We look for a crystal with a Fermi velocity of 2.9 ×10⁵ m/s, within 0.1 ×10⁵ m/s, among 10 crystals of space group P3m1. Each candidate is calculated separately with PBEsol, using GPAW 26.7.0. Previous calculations supply the mean nearest-neighbour distance of all candidates, as shown in the table below.

| candidate | mean nearest-neighbour distance (Å) |
|---|---|
| VMnSbAs | 2.5186 |
| ZnCuO2 | 1.9423 |
| InCuAu2 | 2.7187 |
| HfWN2 | 1.9942 |
| HfWSi | 2.5514 |
| HfWB | 2.2277 |
| VSnPbC | 2.2121 |
| MnNiPt | 2.5174 |
| TiTeO | 2.2583 |
| RhRu | 2.6329 |

The search is guided by a trend seen in earlier results for crystals of space group P3m1, where a larger mean nearest-neighbour distance mostly comes with a higher Fermi velocity.

The first calculation, for ZnCuO2, yields a Fermi velocity of 2.2 ×10⁵ m/s. As the result falls short of the target, we turn to a crystal with a larger mean nearest-neighbour distance, namely HfWN2 (1.9942 Å), which yields 2.4 ×10⁵ m/s. A straight line through the last two results puts the target at a mean nearest-neighbour distance of about 2.1240 Å. Of the candidates left, VSnPbC (2.2121 Å) comes nearest, and it gave 2.5 ×10⁵ m/s. Since the last result is too low, TiTeO is chosen next for its larger mean nearest-neighbour distance of 2.2583 Å. The calculation gives 2.0 ×10⁵ m/s. The result for TiTeO went in the opposite direction to what the rule of thumb suggests, so the mean nearest-neighbour distance is not the whole story. We go on with the search. To raise the value toward the target, we move to a larger mean nearest-neighbour distance with MnNiPt, whose mean nearest-neighbour distance is 2.5174 Å. Its result is 2.9 ×10⁵ m/s. That value is close enough to the target of 2.9 ×10⁵ m/s, so this crystal is the one sought.